This search goes through 13 crystals that contain selenium to find a mean nearest-neighbour distance of 2.45 Å, within 0.02 Å. We calculate the mean nearest-neighbour distance with WC in GPAW 26.7.0 for one crystal at a time.

The known mean atomic mass of all candidates appears in the following table.

```
candidate,mean atomic mass (u)
CaBeSeS (P3m1),40.03
Be3HgSe2S2 (P3m1),56.21
LiAlSe2 (I-42d),47.97
BeCd2HgSe4 (Pmm2),93.79
LiInSe2 (P-4m2),69.93
Zn2TeSe (P-6m2),84.33
LiGaSeS (I2_12_12_1),46.92
Mg3Zn3Se2S4 (P3m1),46.27
Sn3Te2Se (P-3m1),115.05
Li2Ga2SeS3 (C2),41.06
BaTiSe3 (Amm2),84.42
TlCu2BSe4 (I-4),82.27
GaAgSe2 (I-42d),83.88
```

To choose among the candidates, the search uses what earlier results show for crystals that contain selenium, namely that a higher mean atomic mass mostly comes with a larger mean nearest-neighbour distance. The search starts with LiGaSeS, whose mean nearest-neighbour distance comes out as 2.37 Å. A higher mean atomic mass should raise the value, so we try LiAlSe2 (47.97 u) and find 2.44 Å. So the search ends here, with the crystal it looks for.